Screening crystals that contain indium by elastic constant C13

From 10 crystals that contain indium, find one with an elastic constant C13 of 52 GPa, to within 2 GPa. Candidates are calculated singly with PET-OMat-S in UPET 0.3.1. For each candidate, earlier calculations provide the volume per atom:

```json
[
  {"candidate": "In8Ni2AgAu (P422)", "volume per atom (Å³)": 20.833},
  {"candidate": "In3Ag5Au4 (P3m1)", "volume per atom (Å³)": 18.992},
  {"candidate": "AlGa2In3Sb6 (P3m1)", "volume per atom (Å³)": 33.313},
  {"candidate": "InBi2N3 (P-3m1)", "volume per atom (Å³)": 15.664},
  {"candidate": "AlIn2Sb3 (I-4m2)", "volume per atom (Å³)": 34.280},
  {"candidate": "In2Ni2Au (P3m1)", "volume per atom (Å³)": 17.427},
  {"candidate": "In3Bi2P (P3m1)", "volume per atom (Å³)": 35.429},
  {"candidate": "In2TlP3 (I-4m2)", "volume per atom (Å³)": 27.134},
  {"candidate": "AlGa2In3P6 (P3m1)", "volume per atom (Å³)": 23.595},
  {"candidate": "In2HgS4 (I-4)", "volume per atom (Å³)": 27.152}
]
```

Earlier results for crystals that contain indium show that those with a larger volume per atom mostly have a lower elastic constant C13. This guides the choice of the next candidate.

First comes In3Bi2P. Its elastic constant C13 is 18 GPa. To bring the value up, In2TlP3 is taken next, since its volume per atom is smaller (27.134 Å³). The result is 42 GPa. The straight line through the last two points meets the target at a volume per atom near 23.678 Å³. The candidate closest to this is AlGa2In3P6 (23.595 Å³): 33 GPa. This is a step in the wrong direction: AlGa2In3P6 does not follow the rule of thumb, showing that volume per atom is not the only factor. The search continues. To bring the value up, In3Ag5Au4 is taken next, since its volume per atom is smaller (18.992 Å³). The result is 61 GPa. A straight line through the last two results puts the target at a volume per atom of about 20.472 Å³. Of the crystals left, In8Ni2AgAu comes nearest (20.833 Å³) and gives 51 GPa. The search therefore ends here, after five runs, with the crystal that reaches 52 GPa.